Using PBEsol in CP2K, we search for the biaxial strain in the (0001) plane that gives Si5GeSnC5 (R3) a density of 4.286 g/cm³, within a tolerance of 0.020 g/cm³. In this set of calculations, runs are possible at -2, -1, 0, +1 and +2 % and nowhere in between.

Our first calculation is at +2 %, and it gives 4.069 g/cm³.

The current value is too low. From physics, stretching a crystal usually lowers its density, so the search moves on to +1 %. The result is 4.142 g/cm³.

Going by a straight line through the two latest runs, the target sits at about -1.0 %. We run at -1 % and obtain 4.294 g/cm³.

This is within the tolerance, and no further runs are needed.